Let's find a crystal among 10 crystals that contain cadmium whose band gap is 1.18 eV, within 0.10 eV. We run VASP 6.6.1 with r2SCAN on one candidate at a time.

Earlier calculations give us the formation energy of every candidate, as listed here:

| candidate | formation energy (eV/atom) |
|---|---|
| Cd3TeSeS (Cm) | -0.68 |
| CdPbAs2 (Aem2) | -0.05 |
| Cs4CdNi3F12 (R-3m) | -2.65 |
| MnCdSe2 (Cm) | -0.84 |
| KCdP (P4/nmm) | -0.47 |
| In2CdGeO6 (P-6m2) | -1.51 |
| CdGeP2 (I-42d) | -0.16 |
| Y2Mg3Cd5 (Amm2) | -0.12 |
| Be3CdTe2S2 (Cmm2) | -0.64 |
| Ti3ZnCdO8 (R3m) | -2.68 |

We can use a trend from earlier results: among crystals that contain cadmium, when the formation energy goes up, the band gap mostly goes down. So when the band gap should be smaller, we pick a candidate whose formation energy is higher.

We start with Be3CdTe2S2, and its band gap comes out as 1.60 eV. Too high. CdGeP2, whose formation energy is -0.16 eV/atom, is higher in formation energy and gives 1.24 eV. This is the one, so we stop the search here.